# Screening crystals of three elements for a target minimum direct gap

Candidates come from a set of 12 crystals of three elements, and r2SCAN+D3(BJ) calculations in VASP 6.6.1 give the minimum direct gap of each in turn until one reaches 4.110 eV, within 0.070 eV. For each candidate, earlier calculations supply the volume per atom, shown in the table that follows.

```
candidate                  volume per atom (Å³)
WMoSe4 (P-6m2)                           20.503
SiCN2 (Pmn2_1)                            8.863
LaAlO3 (cubic perovskite)                10.733
InBN2 (P-4m2)                             9.944
ZnSn3O4 (Pmm2)                           17.007
BiSb5Te9 (Cm)                            33.118
HfTeSe (P6_3mc)                          28.012
ZnSn5O6 (Pm)                             17.238
AlGa2P3 (I-4m2)                          20.071
CdPbTe2 (R3m)                            38.261
AlSnTe3 (P-31m)                          32.224
BiSeI (Pnma)                             33.181
```

Among crystals of three elements, a larger volume per atom mostly goes with a smaller minimum direct gap, according to earlier results. The search uses this to choose among the candidates. For the first candidate, BiSeI, the calculation yields a minimum direct gap of 1.887 eV. The result lies below the target. We move to a smaller volume per atom and take LaAlO3 (10.733 Å³), which yields 4.149 eV. With 4.149 eV, LaAlO3 falls within the tolerance, and the search stops after two runs.